ScGe2SbTe5 (P3m1): finding the biaxial strain in the (0001) plane that gives the wanted density

I wanted the biaxial strain in the (0001) plane at which ScGe2SbTe5 (P3m1) has a density of 6.047 g/cm³, to within 0.007 g/cm³. To find it, I ran rev-vdW-DF2 in VASP. I have -1, -0.5, 0, +0.5 and +1 % to choose from when setting up runs, and nothing in between.

Starting at 0 %, I get 6.010 g/cm³.
The result so far is too low. Since stretching a crystal usually lowers its density, I moved to -1 %, which gives 6.085 g/cm³.
Drawing a straight line through the last two results puts the target near -0.49 %. So next is -0.5 %, giving 6.048 g/cm³.
This lies within the tolerance, which ends the search after three runs.